# Locating a prescribed elastic constant C12 within crystals of the ReO3 type

This search runs through 11 crystals of the ReO3 type one at a time, calculating the elastic constant C12 with PBEsol in VASP, until one gives 60 GPa within 2 GPa. Previous calculations provide the following volume per atom for the candidates.

| candidate | volume per atom (Å³) |
|---|---|
| ReO3 | 13.370 |
| BiF3 | 23.030 |
| YF3 | 20.307 |
| ScF3 | 16.320 |
| YBr3 | 41.820 |
| YH3 | 18.740 |
| WSe3 | 29.213 |
| MoO3 | 13.611 |
| YCl3 | 35.503 |
| Au3N | 19.053 |
| TcO3 | 12.868 |

Previous results on crystals of the ReO3 type indicate that the elastic constant C12 is mostly lower when the volume per atom is larger. This trend directs the search.

Run 1: ScF3, with an elastic constant C12 of 19 GPa.

The value is too low. The candidate TcO3 has a smaller volume per atom, 12.868 Å³, and its result is 59 GPa.

With this result inside the tolerance, the crystal is identified and the search is complete after two runs.